Which pressure gives AlN (wurtzite) a lattice thermal conductivity at 300 K of 354.84 W/(m K)? We accept results within 3.00 W/(m K). The calculations use UPET with PET-OMAD-S. The available settings are 0, 1.5, 3, 4.5 and 6 GPa. Runs at any other setting are not possible.

The first run, at 0 GPa, gives 298.24 W/(m K). The first setting lies at the end of the range. Its value is too low. So the search continues on the one side that is left, with 1.5 GPa. This gives 312.88 W/(m K).

Fit a straight line to the last two points. It predicts the target at about 5.8 GPa. So we try 6 GPa, which gives 356.28 W/(m K). This meets the target. The search is over after three runs.